Which of 11 crystals of four elements has a net spin moment per atom of 0.72 μB, within 0.03 μB? To find out, the net spin moment per atom was calculated for one candidate after another with PBE in VASP.

The table below lists the density of states near the Fermi level of each candidate, taken from earlier calculations.

| candidate | DOS within 0.2 eV of the Fermi level (states/eV per atom) |
|---|---|
| Cu2GeSnO6 (R3) | 0.599 |
| LaSmCuO4 (I4mm) | 0.766 |
| LiFeNiPt (Pmmm) | 0.711 |
| La3V3Tl2C2 (P-4m2) | 0.733 |
| Zr3RuW2Si3 (Amm2) | 0.563 |
| VPbSeO2 (P4/mmm) | 0.373 |
| Na2CoNiO4 (P-3m1) | 0.382 |
| SrCaCr2O4 (I4/mmm) | 0.746 |
| K2FeAuH6 (P4/mmm) | 0.538 |
| AlRuBi2O6 (Pmm2) | 0.266 |
| Sr2HfRuO6 (C2/m) | 0.282 |

For crystals of four elements, earlier results suggest that a higher density of states near the Fermi level usually goes with a larger net spin moment per atom. This trend helped to decide which candidate to try next. I began with La3V3Tl2C2, which gives 0.57 μB. The result falls short of the target, so LaSmCuO4 was chosen for its higher density of states near the Fermi level (0.766 states/eV per atom). It gives 0.69 μB. This is within the tolerance, so this crystal is the one that was being looked for.